## The pressure at which In2CdSiO6 (P4/mmm) reaches a target lattice parameter c

We sought the pressure at which the lattice parameter c of In2CdSiO6 (P4/mmm) reaches 7.63 Å, within 0.01 Å, using PBE calculations in VASP 6.6.1. The accessible settings are restricted to 0, 4, 8 and 16 GPa.

At 0 GPa, the first calculation gave 7.87 Å. So far the result is too high. It is known that pressure usually shortens the lattice parameters. The search therefore moves to 4 GPa. There the value is 7.80 Å. Drawing a straight line through the last two results gives about 13.7 GPa for the target. The closest setting available, 16 GPa, gave 7.63 Å. This lies within the tolerance of the target value. No further runs are needed.